**Matching a wanted shear modulus with one of the crystals that contain yttrium**

The task: among 12 crystals that contain yttrium, find one with a shear modulus of 42.90 GPa, within 5.00 GPa. Each candidate takes a PET-OMat-S calculation in UPET 0.3.1, run one after another. The table below lists the volume per atom of every candidate, taken from earlier calculations.

```
candidate           volume per atom (Å³)
Y2Sc5N7 (R-3m)                      12.4
YScGaN3 (Cmmm)                      12.3
Y2AlGaPd8 (Cmmm)                    17.8
CaY2Te2Se2 (P2/m)                   32.1
YPdC2 (Amm2)                        13.8
Y2Fe3Ru3Si4 (P2/m)                  15.1
YNbC2 (R-3m)                        13.3
YMg (CsCl type)                     27.4
YGa3 (Cu3Au type)                   19.8
Y5P2N3 (R-3m)                       17.6
YAl7N8 (P4/mmm)                      9.5
YIn3N4 (Cmmm)                       13.5
```

Among crystals that contain yttrium, a larger volume per atom mostly goes with a lower shear modulus, according to earlier results. This helps us choose.

First comes YGa3: 32.18 GPa. The result is below the target, so we move to a smaller volume per atom. The crystal Y2AlGaPd8, at 17.8 Å³, gives 44.82 GPa. Y2AlGaPd8 gives 44.82 GPa, close enough to 42.90 GPa, so the search ends here after two runs.